**Finding the biaxial strain in the (0001) plane that gives Ca2AuBrO2 (R-3m) a wanted volume per atom**

For Ca2AuBrO2 (R-3m), we look for the biaxial strain in the (0001) plane that brings the volume per atom to 18.3 Å³, within 0.1 Å³. Each setting is calculated with PBEsol, using the unnamed plane-wave code. Only the following settings can be run: -4.5, -3, -1.5 and 0 %.

At 0 % the result is 19.4 Å³. So far the result is too high. From physics we know that stretching a crystal usually gives it more volume. Following that, the next run is at -3 %, which gives 18.6 Å³.

From the last two results, a straight line meets the target at roughly -4.1 %. The run at -4.5 %, the closest available, gives 18.2 Å³. This is within the tolerance, so the search stops here.